**What share of Ga replaced by In gives GaS (single layer) the wanted film height**

For GaS (single layer) I look for the share of Ga replaced by In that brings the film height to 4.92 Å, give or take 0.02 Å, using PBE in GPAW. My calculations are restricted to 0, 25, 50, 75 and 100 %, so the answer has to come from those runs.

Starting point: 75 %, giving 5.17 Å. Too high. With a single run I cannot tell the direction, so I make a second run at 50 %, which gives 4.98 Å.

The step went the right way but fell short. At 25 %, further on, I get 4.93 Å. That is inside the tolerance, and I need no further runs.

The table below gives every run in the order it was made.

| share replaced (%) | height (Å) |
|---|---|
| 75 | 5.17 |
| 50 | 4.98 |
| 25 | 4.93 |